At which number of layers does the energy above the bulk of TiPI (P3m1) come to 0.559 J/m²? The tolerance is 0.007 J/m². To answer this, I ran PBE+D3(BJ) calculations in VASP. The calculations can only be done at 1, 2, 3 and 4 layers.

At 3 layers, the first run gives 0.692 J/m². This value is too high. One run does not show which way to go. So a second run is made at 4 layers. It gives 0.708 J/m². The result got worse after the last step. So I went the other way, to 1 layer. There the result is 0.558 J/m². This value is close enough to 0.559 J/m². No further runs are needed.